### Picking a crystal from crystals that contain lithium by its elastic constant C11

Which of 17 crystals that contain lithium had an elastic constant C11 of 85.0 GPa, within 9.0 GPa? To find out, we calculated the elastic constant C11 of one candidate at a time, using MACE-MPA-0 in MACE. For each candidate, the mean nearest-neighbour distance was available from earlier calculations, and we gathered these values into the table below.

```
candidate          structure  mean nearest-neighbour distance (Å)
LiTa2AgSe6                R3                                2.529
CsLiI2                 P-3m1                                3.335
LiBiO3                   R-3                                2.126
SrLiSn              P6_3/mmc                                3.131
LiAu2N                P4/mmm                                2.072
KLi2CuO2                I4mm                                2.022
LiNbO3      cubic perovskite                                2.163
Li8RhO6               P6_3cm                                1.941
LiSn2BiO6             P4/mmm                                2.185
RbLi6BiO6               R-3m                                2.091
LiAlTe2                  R3m                                2.609
Ca2LiOsO6              Fm-3m                                2.070
Li4In2CoCu               R3m                                2.695
Li2FeIrO4               R-3m                                2.105
LiAgB2Se4                I-4                                2.231
LiInAgPd               F-43m                                2.812
LiCdAgSiS4               I-4                                2.296
```

Our choice was guided by earlier results for crystals that contain lithium. In those, a larger mean nearest-neighbour distance had mostly come with a lower elastic constant C11.

1. The search started with SrLiSn. The calculation gave 59.7 GPa.
2. We were below the target. Following the rule of thumb, we tried Li4In2CoCu, whose mean nearest-neighbour distance of 2.695 Å is smaller. The result was 97.8 GPa.
3. Using a linear estimate from the last two results, we expected the target at a mean nearest-neighbour distance of about 2.841 Å. Among the remaining candidates, LiInAgPd was nearest, at 2.812 Å. It gave 81.2 GPa.

This was the crystal we had been looking for, so the search stopped here.